### Adjustment of strain along [0001] under uniaxial stress to reach the required density of BP (wurtzite)

At which strain along [0001] under uniaxial stress does the density of BP (wurtzite) come to 3.007 g/cm³, within 0.005 g/cm³? Calculations with r2SCAN in the unnamed code answer this. Calculations can be carried out for -3.6, -2.4, -1.2 and 0 % only, and at no other setting.

Run 1 at 0 %: 2.972 g/cm³. Value so far: too low. Known behaviour: stretching a crystal usually lowers its density. Next setting: −2.4 %, result 3.038 g/cm³. A straight line through the last two runs reaches the target at about −1.3 %. The nearest available setting is −1.2 %, which gives 3.005 g/cm³. This satisfies the tolerance, so no further runs are needed. Total: three runs.